The question here is at which biaxial strain in the (001) plane the density of YSe (rock salt) comes within 0.020 g/cm³ of 5.841 g/cm³. I answered it with PBEsol calculations in the unnamed code. My runs can be set up at -2, -1, 0, +1 and +2 % and nowhere else.

At 0 %, the first run gives 6.055 g/cm³. So far the value is too high. Since stretching a crystal usually lowers its density, I moved to +2 %, which gives 5.839 g/cm³. That result lies close enough to the target of 5.841 g/cm³, and the search stops after two runs.